### Finding the share of Si replaced by Ge that gives Si3N4 (Fd-3m) a chosen band gap

For Si3N4 (Fd-3m), the band gap depends on share of Si replaced by Ge. Which value gives 3.71 eV, within 0.07 eV? r2SCAN calculations in VASP decide. For this search, the available settings are 0, 33.3, 50, 83.3 and 100 %. Values in between cannot be calculated.

Run one is at 100 %. It yields 2.64 eV. Because the first run sat at the end of the range and came out too low, only one side can be searched. 83.3 % is tried next. It yields 2.66 eV. That step went the right way, but not far enough. So 33.3 %, further on, comes next. It gives 3.71 eV. That is close enough to 3.71 eV. The search stops after three runs.